Runs with r2SCAN in VASP 6.6.1 are used to find the biaxial strain in the (100) plane at which GeO2 (rutile) reaches a density of 6.25 g/cm³. A deviation of up to 0.01 g/cm³ is accepted. We can run at -1, 0, +1 and +2 %. No other settings are possible.

We start at 0 %. The result is 6.20 g/cm³. So far the result is too low. Since stretching a crystal usually lowers its density, the next run uses -1 %. The result is 6.25 g/cm³. This result meets the target. The search stops after two runs.